**Finding the biaxial strain in the (0001) plane that gives Ge2SiN4 (R3m) a chosen volume per atom**

The goal is a volume per atom of 9.890 Å³ for Ge2SiN4 (R3m), with a tolerance of 0.030 Å³. We vary the biaxial strain in the (0001) plane and calculate each case with PBE in VASP 6.6.1. The available settings are limited to -1.5, -0.75, 0, +0.75 and +1.5 %. Other settings cannot be computed.

Our first run is at 0 %. It yields 9.623 Å³.

Here the result is too low. Since stretching a crystal usually gives it more volume, we can tell where to look rather than guess. The next run uses +0.75 %, and it yields 9.751 Å³.

The last two runs define a straight line. It meets the target at about +1.56 %, so we take the nearest setting, +1.5 %. The result is 9.878 Å³.

That value is near enough to the target, so we stop after three runs.